Which crystal should we pick? The candidates are 9 sheets that contain sulfur. The goal is a minimum direct gap of 2.0 eV, within 0.1 eV. We compute the minimum direct gap of each candidate separately, with PBE+D3(BJ) in the unnamed code. We already know the mean nearest-neighbour distance of every candidate from earlier calculations. Here they are.

| candidate | form | mean nearest-neighbour distance (Å) |
|---|---|---|
| Hf2Se3S | 2 layers | 2.61 |
| Bi2Sb2Te5S | 3 layers | 2.94 |
| ZrHf2S6 | 2 layers | 2.54 |
| Re2WMo2S10 | single layer | 2.38 |
| AsPS3 | 4 layers | 2.17 |
| WMoSe3S | 3 layers | 2.47 |
| GeSnSe3S | 4 layers | 2.54 |
| Cu2WS4 | 3 layers | 2.26 |
| Hf4PtSe2S8 | single layer | 2.52 |

Here a rule from sheets that contain sulfur helps. As the mean nearest-neighbour distance goes up, the minimum direct gap mostly goes down in these crystals. We choose accordingly.

1. First up: Hf4PtSe2S8. We get a minimum direct gap of 0.9 eV.
2. To bring the value up, the next candidate has a smaller mean nearest-neighbour distance: Cu2WS4 (2.26 Å). The result is 1.6 eV.
3. Since the value is too low, a crystal with a smaller mean nearest-neighbour distance is chosen next. This is AsPS3, with 2.17 Å, and it gives 2.0 eV.

That is our crystal. In total we made three runs.